This part of the data set asks which of 15 crystals of space group P-4m2 has a minimum optical phonon frequency of 126 cm⁻¹, within 4 cm⁻¹. The minimum optical phonon frequency is calculated for one candidate at a time with PET-OMat-S in UPET 0.3.1.

Previous calculations provide the bulk modulus of each candidate. They are summarised in the table below.

| candidate | bulk modulus (GPa) |
|---|---|
| Ti3C2F | 139.92 |
| La2CuRuSb4 | 64.32 |
| TiAl3Co3W | 154.54 |
| Cd2TeSe | 39.56 |
| Pt2NCl | 120.85 |
| AlFeCo3Pd3 | 143.38 |
| In4SbP2N | 59.35 |
| Li2CrCoP2 | 60.85 |
| ScAl5N6 | 178.30 |
| Cu7Ag2Pd3 | 137.29 |
| Hf2CoNi3Si4 | 176.45 |
| LuMgIn3Tl3 | 39.33 |
| Ti2Al3Co3 | 143.97 |
| MnHgTe2 | 35.96 |
| GaAlP2 | 78.04 |

Earlier results for crystals of space group P-4m2 show that those with a higher bulk modulus mostly have a higher minimum optical phonon frequency. This guides the choice of candidates.

The first candidate is Ti2Al3Co3, and its minimum optical phonon frequency comes out as 107 cm⁻¹.

The last result is too low, so a crystal with a higher bulk modulus is next: Hf2CoNi3Si4, whose bulk modulus is 176.45 GPa. It gives 86 cm⁻¹.

Hf2CoNi3Si4 did not follow the rule of thumb: its result lies further from the target. The bulk modulus is therefore not all that matters. The search goes on. To bring the result up, the search picks a crystal with a higher bulk modulus: ScAl5N6 (178.30 GPa). It gives 127 cm⁻¹.

This crystal fits the search, and no further candidates are needed.